### Finding the biaxial strain in the (010) plane that gives TaVO5 (Pmn2_1) its target volume per atom

The question for TaVO5 (Pmn2_1) is at which biaxial strain in the (010) plane its volume per atom reaches 13.142 Å³, within 0.020 Å³. We answer it with WC calculations in SIESTA 5.4.2. The choice is restricted to the settings we can actually run, which are -0.8, 0, +0.8 and +1.6 %.

At 0 %, the first result is 12.896 Å³.

So far the result is too low. We know that stretching a crystal usually gives it more volume, so that points to +0.8 % as the next setting. It gives 13.016 Å³.

A linear estimate from the last two points puts the target near +1.64 %, so we run the closest setting, +1.6 %, and get 13.136 Å³.

Close enough to the target of 13.142 Å³, so we are done after three runs.